**Finding the biaxial strain in the (0001) plane that gives MgZnO2 (P3m1) the wanted mean nearest-neighbour distance**

The question is at which biaxial strain in the (0001) plane the mean nearest-neighbour distance of MgZnO2 (P3m1) reaches 1.9613 Å, within 0.0010 Å. I answered it with PET-MAD-S 1.6 calculations in UPET. Runs are limited to -2, -1, 0, +1 and +2 %, and no other settings are available.

Starting at 0 %, the result is 1.9692 Å.
The current value is too high, and stretching a crystal usually moves its atoms apart. That makes -2 % the sensible next step. It gave 1.9544 Å.
A straight line through the last two runs hits the target at about -1.1 %. The nearest setting available is -1 %, which gives 1.9618 Å.
That sits within the tolerance of the target, so no further runs are needed. Total: three runs.